### Searching crystals of space group P-62m that contain silicon for a given lattice parameter a

Which of 12 crystals of space group P-62m that contain silicon has a lattice parameter a of 6.050 Å, to within 0.030 Å? We calculate the lattice parameter a for one candidate at a time, using PBEsol in Quantum ESPRESSO 7.5. The table below gives the mean atomic mass of each candidate, which is known in advance.

| candidate | mean atomic mass (u) |
|---|---|
| TiNiSi | 44.88 |
| Pt6Si2Ge | 144.36 |
| NbWSi | 101.61 |
| MnPdSi | 63.15 |
| ZrRuSi | 73.46 |
| TiIrSi | 89.39 |
| Pt2Si | 139.41 |
| Pt6Si2Pb | 159.32 |
| Au6Si2C | 138.89 |
| NbCrSi | 57.66 |
| NbMnSi | 58.64 |
| TiPdSi | 60.79 |

Among crystals of space group P-62m that contain silicon, earlier results show that a higher mean atomic mass mostly goes with a larger lattice parameter a. This trend helps us decide which candidate to try next.

We start with Pt6Si2Pb, for which the calculation gives 6.919 Å.

We are above the target and therefore move to a lower mean atomic mass. For TiIrSi, at 89.39 u, we find 6.262 Å.

Joining the last two results by a straight line, we expect the target near a mean atomic mass of 66.83 u. The closest remaining candidate is MnPdSi, at 63.15 u, which yields 6.189 Å.

This is too high, so we turn to a crystal with a lower mean atomic mass: TiNiSi, whose mean atomic mass is 44.88 u. It gives 6.039 Å.

The result meets the condition, so this is the crystal sought, found after four runs.